## Screening films that contain zirconium by surface energy

We calculate the surface energy of 9 films that contain zirconium one after another, with PET-OMat-S+D3(BJ) in UPET, until one lands within 0.05 J/m² of 1.22 J/m². Each candidate already has a calculated mean nearest-neighbour distance. The values are these:

| candidate | crystal structure | film | mean nearest-neighbour distance (Å) |
|---|---|---|---|
| ZrHfNi2Sn2(11-20) | R3m | 8.7 Å | 2.5482 |
| ZrRuN2(11-20) | R-3m | 8.3 Å | 2.1391 |
| Zr2Pt2SiGe(11-20) | R3m | 4.4 Å | 2.5080 |
| ZrTiO4(001) | P2/c | 7.7 Å | 1.9365 |
| CaZrS3(010) | Pnma | 3.7 Å | 2.4577 |
| ZrO2(100) | P4_2/nmc | 5.3 Å | 2.0695 |
| ZrPtSi(110) | half-Heusler | 6.4 Å | 2.5349 |
| ZrHfO4(001) | P2/c | 7.9 Å | 2.0617 |
| ZrGeO4(001) | I4_1/a | 10.5 Å | 1.8450 |

Earlier results for films that contain zirconium show a trend: the mean nearest-neighbour distances and surface energies mostly rise together. This trend steers the choice of the next candidate.

1. The first calculation treats ZrPtSi(110) and yields 2.36 J/m².
2. Since the value is too high, we choose ZrRuN2(11-20), whose mean nearest-neighbour distance is smaller at 2.1391 Å. Its result is 3.24 J/m².
3. For ZrRuN2(11-20), the value moves the wrong way. The mean nearest-neighbour distance alone does not settle the outcome. Since the value is too high, we choose ZrGeO4(001), whose mean nearest-neighbour distance is smaller at 1.8450 Å. Its result is 1.22 J/m².

After three runs, ZrGeO4(001) gives 1.22 J/m² and meets the target of 1.22 J/m².